Among 12 crystals with the Heusler structure that contain nickel, a crystal is sought whose lattice parameter a equals 5.7468 Å to within 0.0300 Å. Candidates are calculated one after the other with PET-OMat-S in UPET.

The table below lists the candidates together with their mean atomic masses, which are already known.

```
candidate  mean atomic mass (u)
LiNi2Ge                      49
Ni2CuAg                      72
In2NiAg                      99
Ni2CuSb                      76
TiInNi2                      70
LiNi2Sn                      61
ZrNi2Sn                      82
Al2CoNi                      43
MgGaNi2                      53
LiNi2Si                      38
Al2NiRh                      54
Co2NiSi                      51
```

Among crystals with the Heusler structure that contain nickel, a higher mean atomic mass has mostly gone with a larger lattice parameter a in earlier results, and the search makes use of this.

The first candidate is Al2NiRh, whose lattice parameter a comes out as 5.9094 Å. This is too high, so a crystal with a lower mean atomic mass is taken next: Al2CoNi, whose mean atomic mass is 43 u. It gives 5.7476 Å. The search is complete, since this crystal meets the target, 5.7468 Å.